Selecting the pressure for a given band gap in H15C14SO (P-1)

The question considered here is which pressure brings the band gap of H15C14SO (P-1) to 1.51 eV, to within 0.01 eV. It is answered by calculations in DFTB+ 25.1 with SCC-DFTB+LJ. Structural relaxation had been carried out beforehand with r2SCAN+D3(BJ), and the resulting structures were used without further change. Runs were possible at 0, 1, 2 and 4 GPa only, and the discussion below is confined to these settings.

A first run is made at 0 GPa, yielding 1.57 eV. With the initial run placed at the end of the range and its result lying above the target, every remaining candidate setting lies on a single side. Of these, 2 GPa is taken next, and it gives 1.46 eV.

A linear estimate based on the last two runs places the target near 1.1 GPa. The closest setting that can be used is 1 GPa, and there the result is 1.51 eV. This lies within the tolerance, and the search therefore ends after three runs.